In this example we had 13 crystals of two elements and wanted to find one with a density of 1.85 g/cm³, within 0.30 g/cm³. We calculated the density with PBE in VASP, one candidate at a time.

We already had the mean atomic mass of all candidates, as shown in the table below.

| candidate | structure | mean atomic mass (u) |
|---|---|---|
| Al4Ga3 | R-3m | 45 |
| Li3S2 | P-3m1 | 17 |
| ScAl3 | I4/mmm | 31 |
| LuBe4 | Im-3m | 42 |
| Ni2Cu3 | P-3m1 | 62 |
| Ba4Er | I-43m | 143 |
| AlO4 | P-43m | 18 |
| BiTe5 | P-62m | 141 |
| Mg2I | Pnnm | 59 |
| Bi2C | P6_3/mmc | 143 |
| Rb3W | Cu3Au type | 110 |
| LiF | I4cm | 13 |
| GaMo | P6/mmm | 83 |

Among crystals of two elements, a higher mean atomic mass had mostly gone together with a higher density in earlier results. This pattern helped us decide which candidate to try.

As the first candidate we took Bi2C. The result was 10.54 g/cm³.

We were above the target. Following the rule of thumb, we tried LiF, whose mean atomic mass of 13 u is lower. The result was 1.87 g/cm³.

This was the crystal we had been looking for, so the search stopped here.